## Searching among crystals of space group R3m for a target mean nearest-neighbour distance

Calculations with rev-vdW-DF2 in Quantum ESPRESSO 7.5 are used, one candidate at a time, to find which of 13 crystals of space group R3m has a mean nearest-neighbour distance of 3.122 Å to within 0.040 Å.

Listed below is the mean atomic mass of each candidate, which is already known.

```
candidate   mean atomic mass (u)
AuBiNCl                    113.9
Bi3SbTe6                   151.4
BeGeTeC                     55.3
ScGeBiTe4                  119.6
AgBiNCl                     91.6
ZrSiC2                      35.8
Ga2AsBr                     73.6
SnGeSiC                     57.9
CuBiNCl                     80.5
Ta3NbS8                     74.4
GeAs2Te2S2                  77.4
Sn2Sb2Te5                  124.3
TaSeS                       97.3
```

Earlier results for crystals of space group R3m show that those with a higher mean atomic mass mostly have a larger mean nearest-neighbour distance. This guides the choice among the candidates.

With GeAs2Te2S2 as the first candidate, the result is 2.701 Å. Too low a result points to a higher mean atomic mass, and AuBiNCl, at 113.9 u, is calculated next, yielding 2.550 Å. With AuBiNCl, the result departs from the target rather than approaching it, so mean atomic mass does not account for everything. The search proceeds. Since the value is too low, a crystal with a higher mean atomic mass is chosen next. This is Bi3SbTe6, with 151.4 u, and it gives 3.106 Å. With this result inside the tolerance, the search among crystals ends after three runs.